**Searching crystals of two elements for a wanted density**

Which of 9 crystals of two elements has a density of 3.63 g/cm³, within 0.20 g/cm³? We calculate the density with BLYP+D3(BJ) in SIESTA, one candidate at a time. The mean atomic mass of the candidates is already available and is listed here.

| candidate | mean atomic mass (u) |
|---|---|
| LiN3 (R-3m) | 12 |
| SiO2 (P6_222) | 20 |
| Ba2Si (antifluorite) | 101 |
| HgS (zinc blende) | 116 |
| Mg3Bi2 (P-3m1) | 98 |
| Mg2Si (antifluorite) | 26 |
| CdO (wurtzite) | 64 |
| AlSe (P6_3mc) | 53 |
| LiO (P6_3/mmc) | 11 |

Earlier results for crystals of two elements show that those with a higher mean atomic mass mostly have a higher density as well. We use this to guide the choice among the candidates.

Our first calculation is for CdO, with a result of 6.32 g/cm³. The result is above the target. We therefore move to a lower mean atomic mass and try LiO (11 u), which gives 2.43 g/cm³. Drawing a straight line through the last two results, we expect the target near a mean atomic mass of 27 u. The closest remaining candidate is Mg2Si, at 26 u, which gives 2.09 g/cm³. With Mg2Si we ended up further from the target, contrary to the rule of thumb. Clearly mean atomic mass does not decide everything, and we continue. We are too low, which points to a crystal with a higher mean atomic mass. With 53 u, AlSe fits, and it gives 3.57 g/cm³. This crystal matches the target of 3.63 g/cm³, so the search ends after four runs.